### Finding the right strain along [110] under uniaxial stress for the uniaxial stress of CaBr2 (rutile)

To find the strain along [110] under uniaxial stress at which CaBr2 (rutile) has a uniaxial stress of 0.5 GPa (within 0.1 GPa), I did a series of PBEsol runs with VASP. I should mention that I'm limited to -2, -1, +1 and +2 %, and runs at any other setting aren't possible.

The first run, at -1 %, gave -0.5 GPa.

So far the value had come out too low. As more stretching needs more tensile stress, the sensible next step was +1 %, and that run gave 0.5 GPa.

That falls within the tolerance, so no further runs were needed.